Search among films with (100) faces that contain ruthenium for a chosen work function

The target is a work function of 4.182 eV, with a tolerance of 0.090 eV. The candidates are 9 films with (100) faces that contain ruthenium. The work function comes from PBEsol calculations in VASP, one crystal at a time.

The table lists the mean nearest-neighbour distance of each candidate, taken from earlier calculations.

| candidate | crystal structure | film | mean nearest-neighbour distance (Å) |
|---|---|---|---|
| Ru5S2O8(100) | – | 11 Å, S at the surface | 1.96 |
| Al4RuOs(100) | C2/m | 12.5 Å | 2.58 |
| Al4CuRu(100) | I422 | 11.9 Å | 2.49 |
| VRuO4(100) | Cmmm | 13.0 Å | 1.88 |
| Y3Ru(100) | Pnma | 10.8 Å | 2.74 |
| PtRuRe2Si2(100) | Pmn2_1 | 3.9 Å | 2.39 |
| Ru2SiGe(100) | P2_1 | 9.5 Å | 2.43 |
| CuAgRu(100) | I4mm | 3.9 Å | 2.48 |
| CoRuSi2(100) | P2_1 | 9.1 Å | 2.30 |

Earlier data on films with (100) faces that contain ruthenium link the mean nearest-neighbour distance to the work function. A larger mean nearest-neighbour distance there mostly means a smaller work function. This directs the search. The search starts with Al4RuOs(100). The result is 3.091 eV. Below the target. The search turns to PtRuRe2Si2(100), whose mean nearest-neighbour distance is 2.39 Å, a smaller value. Its result is 4.810 eV. A straight line through the last two results puts the target at a mean nearest-neighbour distance of about 2.46 Å. Of the candidates left, CuAgRu(100) comes nearest, with 2.48 Å. It gives 4.379 eV. By a straight line through the last two results, the target lies at a mean nearest-neighbour distance of about 2.52 Å. Among those not yet calculated, Al4CuRu(100) is closest, with 2.49 Å. Its result is 4.179 eV. That is close enough to 4.182 eV. This crystal is the one looked for.